## Finding the shear strain between [001] and [100] that gives NiPt (P4/mmm) a chosen mean nearest-neighbour distance

I want to find the shear strain between [001] and [100] at which NiPt (P4/mmm) has a mean nearest-neighbour distance of 2.5838 Å, within 0.0020 Å. For this I use r2SCAN+rVV10 in the unnamed code. I can only run the calculation at 0, +1.5, +3 and +4.5 %, so I will restrict the search to these settings.

I begin at 0 %, which gives 2.6104 Å. My first run used a setting at one end of the range, and the value came out too high. That leaves settings on one side only, so I try +3 % next, which gives 2.5829 Å. This is close enough to the target of 2.5838 Å, and the search ends after two runs. Interpolated between the runs, the setting for exactly 2.5838 Å comes to about +2.90 %.